# Screening crystals of space group P4/mmm for a target maximum zone-centre phonon frequency without LO shift

Which of 10 crystals of space group P4/mmm has a maximum zone-centre phonon frequency without LO shift of 123.00 cm⁻¹, within 30.00 cm⁻¹? To answer this, the maximum zone-centre phonon frequency without LO shift of one candidate after another is calculated with LDA in the unnamed code.

Previous calculations supply the volume per atom of all candidates, as shown in the table below.

| candidate | volume per atom (Å³) |
|---|---|
| CaHf2PbO6 | 13.37 |
| Ti2Fe4SnC | 11.11 |
| ScAl2BiO6 | 9.71 |
| ZnNiCu2 | 10.97 |
| CuAu | 13.78 |
| ZnHg | 17.81 |
| Al8Co3Ni4Rh | 11.40 |
| LuSc2BiO6 | 12.31 |
| TiInN2 | 10.81 |
| CsPbBr2Cl | 36.99 |

In earlier results for crystals of space group P4/mmm, candidates with a larger volume per atom have mostly had a lower maximum zone-centre phonon frequency without LO shift. This is used here to narrow the choice.

The search starts with LuSc2BiO6. Its calculated maximum zone-centre phonon frequency without LO shift is 822.80 cm⁻¹.

To bring the value down toward the target, we move to a larger volume per atom with CsPbBr2Cl, whose volume per atom is 36.99 Å³. Its result is 152.85 cm⁻¹.

The result falls within the tolerance, so this crystal is the one sought, found after two runs.